To find which of 12 crystals that contain antimony has an effective electron mass of 0.36 mₑ within 0.03 mₑ, candidates are calculated singly with r2SCAN+rVV10 in VASP. Below is the minimum direct gap of each candidate, taken from earlier calculations.

| candidate | minimum direct gap (eV) |
|---|---|
| Bi3SbTe5Se (Cm) | 0.497 |
| GeBi3SbS7 (P3m1) | 0.809 |
| Sb2TeSeS (R3m) | 0.546 |
| GeBiSbTe4 (Pm) | 0.369 |
| Ge2BiSb3Te8 (Pm) | 0.345 |
| ScPbSbBr2 (P-6m2) | 1.043 |
| ScGeSbS4 (R3m) | 0.675 |
| LiScRhSb (F-43m) | 1.350 |
| Ge2Sb2S5 (P-3m1) | 0.550 |
| InBSbP (R3m) | 0.827 |
| K2Al2Sb2O7 (P-3m1) | 3.940 |
| B3SbN2 (R32) | 1.289 |

For crystals that contain antimony, earlier results link the minimum direct gap to the effective electron mass: where the minimum direct gap is larger, the effective electron mass is mostly larger. The choice of candidates follows this. A first calculation for ScPbSbBr2 yields 0.43 mₑ. The target lies below this value, so GeBi3SbS7, at a smaller minimum direct gap of 0.809 eV, is calculated next: 0.25 mₑ. A straight line through the last two results puts the target at a minimum direct gap of about 0.952 eV. InBSbP comes nearest among those left, at 0.827 eV, and gives 0.31 mₑ. Closest result: InBSbP, with 0.31 mₑ. According to the results and the search rule, the wanted minimum direct gap lies between 0.827 eV and 1.043 eV. None of the untried candidates has a value there.